This problem asks for the strain along [010] under uniaxial stress that brings the mean nearest-neighbour distance of MgHf2O5 (Cmcm) to 2.029 Å, within 0.001 Å. Each run is a SevenNet-0 calculation in SevenNet 0.13.0. Only the settings -2.4, -1.6, -0.8 and 0 % are available for the runs.

The first run, at -2.4 %, gives 2.018 Å. The result so far is too low, and since stretching a crystal usually moves its atoms apart, the setting -1.6 % is the appropriate next step. It gives 2.021 Å. Taking the last two runs and assuming a straight line, the target is expected near +0.53 %. The nearest possible setting is 0 %, and it gives 2.029 Å. This lies within the tolerance of the target value, and no further runs are needed.

A complete list of the runs, given in the order in which they were performed, is provided in the table below.

| strain (%) | mean nearest-neighbour distance (Å) |
|---|---|
| -2.4 | 2.018 |
| -1.6 | 2.021 |
| 0 | 2.029 |